# Searching crystals that contain aluminium for a target effective hole mass

The search is for a crystal among 13 crystals that contain aluminium whose effective hole mass is 0.88 mₑ, within 0.04 mₑ. Candidates are calculated one at a time with LAK in VASP 6.6.1. The crystal structures had been relaxed beforehand with r2SCAN. The table below lists the minimum direct gap of each candidate, taken from calculations made earlier.

```
candidate     structure  minimum direct gap (eV)
GaAlP2               Cm                     2.46
Al3In2Sb2As3        R3m                     0.30
AlGaInP3           P3m1                     1.98
AlAg2BS4            I-4                     3.14
AlTlCdTe4           I-4                     0.98
AlGa2BP4             Cm                     1.69
SrZrAl2O6        P4/mmm                     2.81
AlGaCdTe4           I-4                     2.26
Al2InBN4             Cm                     2.85
Al2GaIn5N8           Cm                     1.25
Al7GaP8              Pm                     2.57
LuYAl2O6         P2_1/c                     3.73
SrAl2SnO6         I-42m                     1.73
```

Since earlier results for crystals that contain aluminium mostly pair a larger minimum direct gap with a larger effective hole mass, the candidates are chosen accordingly.

The calculation for the first candidate, Al3In2Sb2As3, yields 0.20 mₑ. The value falls short of the target, so the search moves to a larger minimum direct gap, taking AlGaInP3 (1.98 eV). Its result is 0.32 mₑ. The result is too low. The next candidate therefore has a larger minimum direct gap: LuYAl2O6, at 3.73 eV, which gives 1.29 mₑ. A straight line through the last two results puts the target at a minimum direct gap of about 2.99 eV. Among the crystals left, Al2InBN4 comes nearest, with 2.85 eV, and it gives 0.88 mₑ. The result agrees with 0.88 mₑ within the tolerance, which identifies this crystal as the one sought.